# Solution: picking one of the films with (111) faces with a set work function

Using PBEsol in GPAW, candidates among 11 films with (111) faces are calculated one by one until one has a work function within 0.07 eV of 5.20 eV. Known mean nearest-neighbour distances of the candidates, from earlier calculations, are listed below.

```
candidate       crystal structure                     film  mean nearest-neighbour distance (Å)
Li3As(111)             Cu3Au type                    6.8 Å                               2.6741
Sr2Bi3P3(111)                   –   12 Å, P at the surface                               2.9080
SrBi3(111)             Cu3Au type                    8.6 Å                               3.4443
Sr2Sn3Bi3(111)                  –  12 Å, Sn at the surface                               3.2965
Ir(111)                       fcc                   15.5 Å                               2.6822
Ni(111)                       fcc                   10.0 Å                               2.4349
Sn(111)                         –   8 Å, Sn at the surface                               3.1557
Zr9Al2Cd(111)                   –   8 Å, Al at the surface                               3.0272
Rh(111)                       fcc                    6.5 Å                               2.6364
Pd(111)                       fcc                    4.5 Å                               2.7414
Al3Ag(111)                      –   9 Å, Ag at the surface                               2.8248
```

Earlier results for films with (111) faces show that those with a larger mean nearest-neighbour distance mostly have a smaller work function. This guides the choice of the next candidate. The first candidate is Li3As(111), with a work function of 3.84 eV. That is too low, so a crystal with a smaller mean nearest-neighbour distance comes next: Ni(111), with a mean nearest-neighbour distance of 2.4349 Å. It gives 5.23 eV. The search therefore ends here, after two runs, with the crystal that reaches 5.20 eV.